**Finding a crystal with a given longitudinal speed of sound among crystals of four elements**

Which of 9 crystals of four elements has a longitudinal speed of sound of 3.281 km/s, within 0.100 km/s? We calculate the longitudinal speed of sound one candidate at a time with PET-OMat-S in UPET 0.3.1.

Below, each candidate is listed with its volume per atom from earlier calculations.

| candidate | volume per atom (Å³) |
|---|---|
| SrCoNO2 (P4/mmm) | 11.7 |
| Ag4Bi4Se7S (R3m) | 24.9 |
| MgZnHgTe3 (P3m1) | 33.6 |
| HfNb2Mo3N6 (P-62m) | 10.7 |
| Ti2Ta2Al5Ni (P4mm) | 15.6 |
| Zr4Ta2CN5 (P3m1) | 12.2 |
| SnPb5Se3S3 (C2/m) | 28.2 |
| La4Mn3FeSi4 (Pmm2) | 20.8 |
| Hf2TiNbO8 (C2/m) | 12.1 |

The choice is guided by earlier results for crystals of four elements: where the volume per atom is larger, the longitudinal speed of sound is mostly lower.

1. Starting from MgZnHgTe3, the calculated longitudinal speed of sound is 3.171 km/s.
2. Too low. Moving to a smaller volume per atom, we try SnPb5Se3S3 (28.2 Å³) and get 3.318 km/s.

That matches the target of 3.281 km/s, and the search among crystals stops here.